Goal for BaMnSb2 (I4/mmm): find the biaxial strain in the (001) plane that gives a volume per atom of 31.59 Å³, to within 0.08 Å³. Runs are done in MACE 0.3.16 at the MACE-MPA-0 level. We can set up runs at -2.4, -1.2, 0, +1.2 and +2.4 % and at no other setting.

Run 1, at -1.2 %, yields 30.35 Å³. Current value too low. As stretching a crystal usually gives it more volume, 0 % is the setting to try now. It gives 30.77 Å³. The last two runs, joined by a straight line, put the target near +2.3 %. Next is +2.4 %, the nearest available, with 31.54 Å³. That is within the tolerance of the target, so the search stops here.